**Search over pressure for a chosen volume per atom of Zn2TeS (P3m1)**

The question was at which pressure the volume per atom of Zn2TeS (P3m1) would be 24.508 Å³, with a tolerance of 0.030 Å³. It was answered by runs with PBE in VASP 6.6.1. The runs were restricted to the following settings: 0, 0.5, 1 and 1.5 GPa.

Starting at 0 GPa, the calculation returned 24.732 Å³. It was known that pressure lowers the volume per atom. As the value was too high, 0.5 GPa was chosen next, and it gave 24.500 Å³. The target of 24.508 Å³ was thereby met within the tolerance, and the search ended after two runs. An interpolation between the runs gave about 0.483 GPa as the setting for exactly 24.508 Å³.